Calculations with rev-vdW-DF2, carried out in VASP 6.6.1, are used to find the share of In replaced by Al at which InSe (P6_3/mmc) has a lattice parameter b of 6.683 Å, to within 0.020 Å. At settings other than 0, 12.5, 62.5, 75 and 100 %, no runs could be done.

The search begins at 100 %, where the result is 6.513 Å.

The first run was made at one end of the available range of settings, and its value was too low. Only settings on one side therefore remain, and the next run, at 62.5 %, gives 6.682 Å.

The deviation from the target is now within the tolerance, and the search is concluded.